Finding the pressure that gives TaNb3VN5 (R3m) the wanted lattice parameter a

We want to find the pressure at which TaNb3VN5 (R3m) has a lattice parameter a of 3.064 Å, within 0.001 Å. The runs are done with r2SCAN in VASP. Keep in mind that calculations are available only at 0, 2, 4, 6 and 8 GPa, so the answer has to be one of these settings.

At 0 GPa, the first calculation yields 3.084 Å. So far the result is too high. Recall that pressure usually shortens the lattice parameters. Following that, we try 4 GPa next and obtain 3.070 Å. Drawing a straight line through the last two results, we expect the target at about 5.7 GPa. The nearest setting we can use is 6 GPa, and it gives 3.064 Å. The answer is 6 GPa: the result there, 3.064 Å, meets the target. In total, three runs were needed.